Finding which of the 10 crystals that contain antimony has a density of 3.42 g/cm³, within 0.10 g/cm³, meant calculating the candidates one after the other, which I did with PBEsol in the unnamed plane-wave code. Below is a table of the candidates with their mean atomic mass, known in advance.

| candidate | structure | mean atomic mass (u) |
|---|---|---|
| Na2BiSbO4 | C2 | 55.1 |
| Li9SbAs2 | Immm | 27.8 |
| In3Sb2As | I-4m2 | 110.5 |
| Cs2BiSbO4 | C2 | 82.6 |
| Li3Sb | I4/mmm | 35.6 |
| Ga6SbAsP4 | C222 | 61.6 |
| Zn2Sn2Sb3P | C2 | 95.6 |
| In2SbAs | Pmm2 | 106.6 |
| GaIn6Sb7 | R3 | 115.1 |
| SrMgCdBiSb | P3m1 | 111.0 |

Earlier results for crystals that contain antimony show that those with a higher mean atomic mass mostly have a higher density, and I used this to guide the choice.

For GaIn6Sb7, the first one I calculated, the result was 5.67 g/cm³.

Being too high, the result pointed to a crystal with a lower mean atomic mass. That was Na2BiSbO4, at 55.1 u, with a result of 6.03 g/cm³.

Contrary to the rule of thumb, Na2BiSbO4 took the value further from the target, which shows that the mean atomic mass does not decide everything. The search went on nonetheless. Since the result was above the target, I moved to Li9SbAs2, with a lower mean atomic mass of 27.8 u, and got 3.07 g/cm³.

From a straight line through the last two results I estimated a mean atomic mass of about 31.0 u, and Li3Sb, at 35.6 u, was the closest one still untried. Its result was 3.47 g/cm³.

That matches 3.42 g/cm³, so this crystal is the one the search was after.